### AlP (zinc blende): finding the share of Al replaced by In that gives the wanted bulk modulus

For AlP (zinc blende), which share of Al replaced by In gives a bulk modulus of 68 GPa? A result within 1 GPa counts. We find out with PBEsol in VASP. Pick from 0, 25, 50, 75 and 100 %. Those are the only settings we can run.

The first run, at 75 %, gives 72 GPa. The result is too high. To see which way to go, we need a second run. At 50 % we get 77 GPa. Using a straight line through the last two runs, we expect the target near 95 %. The closest setting is 100 %, and it gives 66 GPa. Neither 75 % nor 100 % gives a result within the tolerance. These two settings sit next to each other, and 68 GPa lies between what they give. So there is no setting left to try. The nearest result comes from 100 %: 66 GPa. Joining the two results with a straight line gives about 92 % for the target.

All the runs above are gathered in the next table. The order is the order in which they were run.

| share replaced (%) | bulk modulus (GPa) |
|---|---|
| 75 | 72 |
| 50 | 77 |
| 100 | 66 |